We screen 9 crystals of space group Pmn2_1 that contain ruthenium for a density of states near the Fermi level of 0.93 states/eV per atom, within 0.02 states/eV per atom, calculating one candidate after another with PBEsol in VASP.

Each candidate's volume per atom, as obtained in earlier calculations, is given in the table.

| candidate | volume per atom (Å³) |
|---|---|
| Ru2SiGe | 13.880 |
| PtRu | 14.202 |
| RuWP2 | 13.691 |
| AuRuGe2 | 16.123 |
| IrRuGe2 | 14.719 |
| IrRuSiGe | 14.085 |
| Ru2AsP | 14.020 |
| ZrRuSi2 | 14.975 |
| AlCuRu2 | 13.027 |

Among crystals of space group Pmn2_1 that contain ruthenium, a larger volume per atom has mostly gone with a lower density of states near the Fermi level in earlier results. The search uses this as a guide.

First, Ru2SiGe is calculated: 0.70 states/eV per atom.

Too low, so we move to a smaller volume per atom: AlCuRu2, with 13.027 Å³, gives 0.93 states/eV per atom.

This lies within tolerance, so this crystal is the one sought.